Which biaxial strain in the (001) plane puts the density of Zn2SiO4 (I-42d) at 4.522 g/cm³, allowing 0.005 g/cm³ either way? Runs with PBE in VASP provide the answer. Runs were possible at a fixed set of values, namely -1.5, -0.75, 0, +0.75 and +1.5 %.

A first run at 0 % returns 4.476 g/cm³. The result is too low. Basic physics says that stretching a crystal usually lowers its density. This makes −0.75 % the sensible next setting. It returns 4.499 g/cm³.

A linear estimate from the last two runs puts the target near −1.50 %. We run at −1.5 %, the nearest setting. The result is 4.523 g/cm³. That counts as a match for 4.522 g/cm³. The search stops after three runs.